Locating the share of P replaced by Ge at which BP (R-3m) reaches a set lattice parameter c

The question for BP (R-3m) is which share of P replaced by Ge gives a lattice parameter c of 15.78 Å within 0.01 Å. Runs with PET-OMat-S in UPET 0.3.1 settle it. Only the settings 0, 3.12, 6.25 and 12.5 % can be computed, and the search is restricted to them.

The first run, at 12.5 %, gives 15.91 Å. Run one was made at the edge of the available settings. Its value was too high, which leaves settings on one side only. Setting 3.12 % comes next and gives 15.78 Å. This is within the tolerance, so the search stops here.